### Search among crystals of space group P3 that contain oxygen for a set formation energy

There are 9 crystals of space group P3 that contain oxygen. We need one with a formation energy of -1.33 eV/atom within 0.05 eV/atom. Each candidate is run separately with PBE+U in VASP.

The candidates and their volume per atom, as found in earlier calculations, are as follows.

```
candidate	volume per atom (Å³)
Na11Li3Co2O9	13.46
Na11Li3Mn2O9	13.90
Li2CrI6O18	14.91
Na11Mn2Ag3O9	15.00
Na13Ni2AgO9	14.50
Na11Mn2Tl3O9	17.57
Nd3Fe5GeO14	13.15
Tl14Fe2O9	23.62
Sm3Cr5GeO14	12.89
```

Earlier results for crystals of space group P3 that contain oxygen show that a larger volume per atom mostly goes with a higher formation energy. This guides the choice.

Na11Li3Co2O9 is calculated first and gives -1.53 eV/atom. Too low, so we look for a larger volume per atom. Na13Ni2AgO9 has 14.50 Å³. It gives -1.33 eV/atom. This crystal fits the target -1.33 eV/atom. The search ends here, after two runs.